At what pressure does the lattice parameter a of Al4In2BiAs4P (P3m1) reach 4.127 Å, within 0.007 Å? Calculations with r2SCAN in the unnamed plane-wave code answer this. Each run must use one of the listed settings. These are 0, 1.5, 3, 4.5 and 6 GPa.

At 0 GPa, the first run gives 4.143 Å.

Our value is too high. Because pressure usually shortens the lattice parameters, the search moves toward 1.5 GPa. That run gives 4.108 Å.

Between 0 GPa and 1.5 GPa lies the target, 4.127 Å. These two settings are neighbours. Yet neither result is within the tolerance. The nearer one is 0 GPa, giving 4.143 Å. Drawing a straight line between them, the target is reached at about 0.7 GPa.